# The Debye temperature of crystals that contain oxygen: a search for a set value

Which of 11 crystals that contain oxygen has a Debye temperature of 478 K, within 10 K? We calculate the Debye temperature for one candidate at a time, with PBE in CP2K.

The table gives the known mean atomic mass of each candidate.

| candidate | structure | mean atomic mass (u) |
|---|---|---|
| SrTaO3 | cubic perovskite | 63 |
| ZnSiO3 | Pnma | 28 |
| CaTaO3 | cubic perovskite | 54 |
| BaSrHfTiO6 | F-43m | 55 |
| SiCO4 | F-43m | 17 |
| BaTaO3 | cubic perovskite | 73 |
| PbTiO3 | cubic perovskite | 61 |
| HfSi2SnO8 | Immm | 40 |
| BaSnO3 | cubic perovskite | 61 |
| MgCdSn2O6 | R3 | 47 |
| Mg2HfGeO6 | R3 | 40 |

Earlier results hold a useful hint for crystals that contain oxygen. Those with a higher mean atomic mass tend to have a lower Debye temperature. So the mean atomic mass guides the search.

We start with HfSi2SnO8. The result is 665 K. The value is above the target. Next comes SrTaO3, whose mean atomic mass is higher at 63 u. The result is 461 K. This is too low. So we pick a crystal with a lower mean atomic mass: BaSnO3, with 61 u. It gives 480 K. This crystal meets the target of 478 K. The search ends after three runs.